Target: band gap of Ba2TiSnO6 (P4/mmm) equal to 1.805 eV (tolerance 0.010 eV). Varied: strain along [001] under uniaxial stress. Method: PBE, GPAW. No runs are provided outside the set 0, +0.75, +1.5 and +2.25 %.

The first run, at +1.5 %, gives 1.671 eV. Too low. To find the direction, the next run is made at +0.75 %, giving 1.738 eV. From the last two points, a straight line predicts the target at about 0.00 %. Running at 0 %, the nearest available value, gives 1.806 eV. This value meets the target within the tolerance, and the search is finished after three runs.